At which biaxial strain in the (0001) plane does the volume per atom of NaLiTa2O4 (P-3m1) come to 10.684 Å³, within 0.020 Å³? We answer this with PET-OMat-S calculations in UPET. We can only run the calculation at -0.8, 0, +0.8 and +1.6 %.

We start at 0 %, which gives 10.421 Å³. With the value too low at this point, the physics helps: stretching a crystal usually gives it more volume. Following that, the next setting is +0.8 %, which gave 10.561 Å³. Drawing a straight line through the last two results puts the target at about +1.50 %. We run at +1.6 %, the closest setting available, and get 10.696 Å³. That is inside the tolerance for a target of 10.684 Å³, so we stop after three runs.